Target elastic constant C44 among crystals that contain lithium

The question is which of 14 crystals that contain lithium has an elastic constant C44 of 53.6 GPa, within 3.0 GPa. The elastic constant C44 is calculated for one candidate at a time with r2SCAN in GPAW 26.7.0. For reference, volume per atom is listed below for all candidates, taken from calculations made earlier.

```
candidate,volume per atom (Å³)
LiPd2Pb (Heusler),16.74
RbLiS (P6_3/mmc),25.19
Li3In (Fm-3m),18.46
LiGa2Rh (Heusler),13.61
LiNi2Ge (Heusler),11.15
LiZn2Rh (Heusler),13.34
LiPd2Sn (Heusler),15.68
Li2Se (antifluorite),18.06
LiI (rock salt),27.45
CsLiS (P6_3/mmc),27.94
LiPd2Ge (Heusler),13.74
Li2CdSi (Heusler),15.77
LiCdBi (half-Heusler),26.84
LiPd2Si (Heusler),13.00
```

The candidates were chosen with the help of a trend seen in earlier results for crystals that contain lithium: where the volume per atom is larger, the elastic constant C44 is mostly lower.

The first candidate is LiCdBi, for which 24.9 GPa is obtained.

The result is below the target. Li3In, whose volume per atom is smaller (18.46 Å³), is calculated next, and 27.8 GPa is obtained.

Too low a value is found, so the search moves to a smaller volume per atom. For LiZn2Rh, with 13.34 Å³, 79.9 GPa is obtained.

Following a straight line through the last two results, a volume per atom of about 15.92 Å³ should fit. Li2CdSi, with 15.77 Å³, is the nearest remaining and gives 53.0 GPa.

Since the result lies within the tolerance of the target, the search among the crystals is ended here, after four runs.